To find which of 13 crystals that contain germanium reaches a Debye temperature of 346.9 K to within 10.0 K, candidates were calculated in turn using PET-OMAD-S as implemented in UPET 0.3.1. The candidates and their volume per atom, as known from earlier calculations, are set out below.

| candidate | structure | volume per atom (Å³) |
|---|---|---|
| Ge3N4 | P6_3/m | 12.37 |
| Hf2SiGeO8 | Pmmm | 10.67 |
| MgGeN2 | R3m | 11.98 |
| W2SiGe3 | Amm2 | 14.52 |
| Cd2SiGeP4 | I-4 | 21.51 |
| Pt8Si3Ge | P4/mmm | 15.55 |
| Ge4Se3S | P4/mmm | 20.90 |
| Si8Ge2SnC | P1 | 19.27 |
| Si4Ge3SnC2 | Cm | 17.34 |
| SiGe4SnPb2 | I-4 | 27.88 |
| WSiGe | I4mm | 14.14 |
| SiGe3C4 | P-43m | 11.48 |
| SiGe2Pb | P-4m2 | 25.93 |

For crystals that contain germanium, earlier calculations indicate that the Debye temperature is mostly lower where the volume per atom is larger. The search made use of this.

For SiGe2Pb, the first crystal calculated, the Debye temperature is 225.3 K.

The result lies below the target, and the search moves to a smaller volume per atom. For Cd2SiGeP4 (21.51 Å³) the calculation yields 342.7 K.

Its result meets the target of 346.9 K within the tolerance, which identifies it as the crystal sought.